For Si2GeSnO8 (Cmmm) I look for the pressure that brings the volume per atom to 9.307 Å³, give or take 0.030 Å³, using rigid-ion Morse in LAMMPS 22 Jul 2025. I can only run the calculations at 0, 5, 10, 15 and 20 GPa.

Starting point: 0 GPa, giving 9.453 Å³. The last result is too high, and pressure lowers the volume per atom. I therefore chose 5 GPa as the next setting. Result: 9.291 Å³. Close enough to 9.307 Å³. I stop the search after two runs.